Calculations with PBEsol in VASP determine at which strain along [0001] under uniaxial stress the minimum direct gap of CaZn2P2 (P-3m1) comes to 0.96 eV within 0.01 eV. The available settings are limited to -3, -2, -1 and 0 %.

The search begins at 0 %, which gives 1.02 eV.

Since the first run starts from the edge of the range and gives too high a value, the search can only move one way. The run with -1 % follows and gives 0.96 eV.

This value is within the tolerance, which ends the search.